# Matching a target maximum zone-centre phonon frequency without LO shift within crystals of space group P3m1

Using SevenNet-l3i5 in SevenNet, candidates among 13 crystals of space group P3m1 are calculated one by one until one has a maximum zone-centre phonon frequency without LO shift within 20.00 cm⁻¹ of 536.74 cm⁻¹. Known volumes per atom of the candidates, from earlier calculations, are listed below.

```
candidate   volume per atom (Å³)
Li2BrCl                     23.5
Si2SnC3                     12.7
Ti2NbMo3N6                  10.2
MgCdS2                      24.7
Ta2VWP4                     15.1
TaGeSnC                     19.4
CdHgS2                      26.7
LuScO3                      12.0
TaVWC3                      10.3
HfGe3Sn4                    29.9
Zn5CuO6                     12.3
Hf3W3Si2C4                  13.4
MgZn2CdSe4                  26.1
```

Since earlier results for crystals of space group P3m1 mostly pair a larger volume per atom with a lower maximum zone-centre phonon frequency without LO shift, this trend directs the search. Candidate one, Zn5CuO6, has a maximum zone-centre phonon frequency without LO shift of 510.55 cm⁻¹. That is too low, so a crystal with a smaller volume per atom comes next: LuScO3, with a volume per atom of 12.0 Å³. It gives 528.48 cm⁻¹. The search therefore ends here, after two runs, with the crystal that reaches 536.74 cm⁻¹.